A screen of tin-doped crystals that contain antimony by substitution energy

The target is a substitution energy of 1.50 eV, within 0.05 eV. There are 12 tin-doped crystals that contain antimony to choose from. Candidates are calculated one by one, using PBEsol in VASP 6.6.1.

Each candidate's change in volume per atom comes from an earlier calculation. The table gathers these values.

| candidate | crystal structure | defect | change in volume (%) |
|---|---|---|---|
| Rb3Sb | P6_3/mmc | Sn-doped, cell of 24 atoms | 1.91 |
| GaIn2Sb2As | P3m1 | Sn-doped, cell of 24 atoms | −0.18 |
| Hf4CoIr3Sb4 | P-43m | Sn-doped, cell of 24 atoms | 0.24 |
| Mo3Sb7 | Im-3m | Sn-doped, cell of 40 atoms | 0.07 |
| Ti4AlSbC2 | P-6m2 | Sn-doped, cell of 32 atoms | 0.69 |
| Sc6FeSb2 | P-62m | Sn-doped, cell of 27 atoms | 0.20 |
| TiSb2 | I4/mcm | Sn-doped, cell of 24 atoms | −0.01 |
| Na3SbO4 | P-43n | Sn-doped, cell of 32 atoms | 0.29 |
| Al3GaSb3As | R3m | Sn-doped, cell of 32 atoms | 1.99 |
| Al3Sb2P | Imm2 | Sn-doped, cell of 30 atoms | 2.42 |
| Ga2SbP | P3m1 | Sn-doped, cell of 36 atoms | −0.32 |
| Al2GaInSb4 | Amm2 | Sn-doped, cell of 32 atoms | 1.93 |

Among tin-doped crystals that contain antimony, a larger change in volume per atom mostly goes with a higher substitution energy. Earlier results show this. We use it to pick the next candidate.

The first calculation is for Sn-doped Hf4CoIr3Sb4. It gives a substitution energy of 0.67 eV. The result is below the target. A crystal with a larger change in volume per atom is needed. Sn-doped Rb3Sb has a change in volume per atom of 1.91 %, and it gives 1.47 eV. That is close enough to 1.50 eV. So this crystal is the answer. It took two runs.